The aim is to find a crystal among 13 crystals that contain tungsten whose maximum zone-centre phonon frequency without LO shift is 488.0 cm⁻¹, accurate to 20.0 cm⁻¹. Candidates are run one at a time with PET-OMat-S in UPET. We already have the mean atomic mass for all the candidates. It is given in the table below.

```
candidate  structure  mean atomic mass (u)
K2WSnO6        Fm-3m                  47.7
ZrWC2         P4/mmm                  74.8
Cu5IrWMo        Amm2                  98.7
NbW2CN2        P-6m2                  83.4
Li2Cu2WS4      I-42m                  50.3
HfTaW2Si4         Pm                 104.9
Hf3Ga2W3         R32                 153.3
HfNb2WN4        P2/m                  75.5
Fe2WB4          Immm                  48.4
Ni3W4           Fmm2                 130.2
RuWCN          P-6m2                  77.7
KCuWN2         P-4m2                  62.9
WSBr           F-43m                  98.6
```

In earlier work on crystals that contain tungsten, the maximum zone-centre phonon frequency without LO shift has generally been lower where the mean atomic mass is higher, so we pick candidates with that in mind.

A first calculation, for K2WSnO6, yields a maximum zone-centre phonon frequency without LO shift of 855.3 cm⁻¹. Since the value is too high, a crystal with a higher mean atomic mass comes next. That is HfTaW2Si4, at 104.9 u, and it yields 445.8 cm⁻¹. The linear estimate from the last two results is a mean atomic mass of about 99.0 u. The closest remaining candidate is Cu5IrWMo, at 98.7 u, which gives 230.6 cm⁻¹. With Cu5IrWMo, the result moves further from the target rather than closer, so the mean atomic mass alone cannot guide the search. We keep going. Since the value is too low, a crystal with a lower mean atomic mass comes next. That is KCuWN2, at 62.9 u, and it yields 485.1 cm⁻¹. The result meets the target of 488.0 cm⁻¹, so this is the crystal we wanted.